Among 11 films that contain phosphorus, the aim was to find one with an ionisation energy of 5.14 eV within 0.03 eV. The ionisation energy was calculated for one candidate at a time with PBEsol in Quantum ESPRESSO.

The table below gives the band gap for each candidate, as obtained in previous calculations.

| candidate | crystal structure | film | band gap (eV) |
|---|---|---|---|
| Ga3SbP2(11-20) | P3m1 | 4.0 Å | 1.5 |
| Ga5As4P(11-20) | R3m | 6.0 Å | 0.2 |
| Ga3AsP2(010) | Imm2 | 17.5 Å | 0.8 |
| GaInP2(110) | I-42d | 8.0 Å | 1.2 |
| Ga2AsP(100) | Pmn2_1 | 7.9 Å | 1.0 |
| Ga2InP3(11-20) | P3m1 | 3.9 Å | 1.8 |
| In5Sb3AsP(11-20) | R3m | 8.9 Å | 0.8 |
| AlGa3InP5(11-20) | R3m | 3.9 Å | 1.9 |
| Al3Ga2AsP4(11-20) | R3m | 3.9 Å | 1.9 |
| In5As4P(100) | I-4m2 | 8.6 Å | 0.9 |
| Ga2InAs2P(11-20) | P3m1 | 6.1 Å | 0.4 |

Among films that contain phosphorus, earlier results showed that the ionisation energy was mostly higher where the band gap was larger, and candidates were chosen accordingly.

The initial candidate, In5As4P(100), gave an ionisation energy of 4.95 eV.

The result was too low, so a crystal with a larger band gap was chosen next: GaInP2(110), with a band gap of 1.2 eV. It gave 5.30 eV.

From the last two results, a straight line indicated a band gap of about 1.1 eV. Of the crystals not yet calculated, Ga2AsP(100) (1.0 eV) was closest and gave 5.15 eV.

This matched the target of 5.14 eV within the tolerance, so this crystal was the one being looked for.